## Search over share of O replaced by As for the lattice parameter a of CdO (rock salt)

The aim was a lattice parameter a of 4.7701 Å for CdO (rock salt), with a tolerance of 0.0070 Å, reached by varying the share of O replaced by As. All runs were done in the unnamed code at the r2SCAN level. Runs were available for 0, 3.7, 6.25 and 12.5 %, and only for these.

The run at 3.7 % came first and yielded 4.7467 Å. The value was below the target. With one run only the direction was unknown, so 6.25 % was tried next, giving 4.7749 Å. Since this met the target within the tolerance, the search was complete after two runs.